**Matching a wanted minimum direct gap within crystals that contain sulfur**

mBJ calculations in VASP 6.6.1, one candidate at a time, are used to find which of 12 crystals that contain sulfur has a minimum direct gap of 3.53 eV to within 0.09 eV. Structures were relaxed beforehand with r2SCAN. Candidates with their known mean atomic mass:

| candidate | structure | mean atomic mass (u) |
|---|---|---|
| AgGaS2 | I-42d | 60.4 |
| Zn3Se2S | Cmc2_1 | 64.4 |
| Mg4CdS5 | R3m | 37.0 |
| PbS | rock salt | 119.6 |
| NaMgAlS3 | C2/c | 28.4 |
| Zn5Se4S | R3m | 67.5 |
| Cd3SeS2 | R3 | 80.1 |
| CdS | zinc blende | 72.2 |
| InAgTeS | I2_12_12_1 | 95.6 |
| Hg3SeS2 | R3 | 124.1 |
| Cd4Te2SeS | Pmm2 | 102.0 |
| Cd8SeS7 | P2/m | 75.2 |

Earlier results for crystals that contain sulfur show that those with a higher mean atomic mass mostly have a smaller minimum direct gap. This guides the choice of the next candidate.

The search starts at Zn3Se2S, which gives a minimum direct gap of 3.16 eV. Too low. AgGaS2, whose mean atomic mass is 60.4 u, is lower in mean atomic mass and gives 2.29 eV. The result for AgGaS2 moved away from the target, against the rule of thumb. Mean atomic mass is not all that counts. The search continues. To bring the value up, NaMgAlS3 is chosen for its lower mean atomic mass (28.4 u). Result: 3.47 eV. This crystal matches the target within the tolerance, which ends the search after three runs.